Calculations with r2SCAN in VASP 6.6.1 are used to find at which biaxial strain in the (0001) plane the volume per atom of NaSn2As2 (R-3m) equals 25.6 Å³, within 0.1 Å³. Calculations are available only at -1.5, -0.75, 0, +0.75 and +1.5 %.

The search begins at -1.5 %, which gives 25.3 Å³. So far the value is too low. It is known that stretching a crystal usually gives it more volume, and this points to -0.75 % as the next setting. The calculation there gives 25.6 Å³. Since the value is now within the tolerance, no further runs are needed. The search took two runs in all.